# Finding the biaxial strain in the (0001) plane that gives Zn2TeS (P3m1) a chosen band gap

The aim is to find the biaxial strain in the (0001) plane that brings the band gap of Zn2TeS (P3m1) to 1.038 eV, to within 0.006 eV. Calculations use HSE06@PBE in GPAW. Structural relaxation was done separately, with PBEsol. Any run has to use one of -3, -2, -1 and 0 %.

At −2 %, the first result is 1.021 eV.

That is too low, and one run does not show which way to go, so a second run follows at −1 %. It gives 1.051 eV.

The search ends without a match. Between the neighbouring settings −2 % and −1 % the results bracket 1.038 eV, but both miss the tolerance. −1 % comes closest at 1.051 eV. Interpolating linearly, the target would be reached at about −1.4 %.